Which of 9 crystals of space group Fm-3m that contain fluorine has an effective hole mass of 2.115 mₑ, within 0.050 mₑ? The effective hole mass is calculated for one candidate at a time with r2SCAN in VASP 6.6.1.

The following values of band gap come from earlier calculations on the candidates.

| candidate | band gap (eV) |
|---|---|
| Tl2SiF6 | 5.4 |
| KLi2InF6 | 5.2 |
| In2SnF6 | 3.5 |
| K3InF6 | 6.1 |
| Cs2MnF6 | 3.5 |
| Rb2KInF6 | 6.3 |
| TiSnF6 | 2.7 |
| Rb2KAsF6 | 5.0 |
| CsTlF3 | 2.5 |

Among crystals of space group Fm-3m that contain fluorine, a larger band gap has mostly gone with a larger effective hole mass in earlier results, and the search uses this as a guide.

1. The search starts with TiSnF6, whose effective hole mass comes out as 0.661 mₑ.
2. The value falls short of the target. Next is Rb2KAsF6, which has a larger band gap (5.0 eV), and it gives 2.072 mₑ.

With this result the target is met, and the search among the crystals is complete.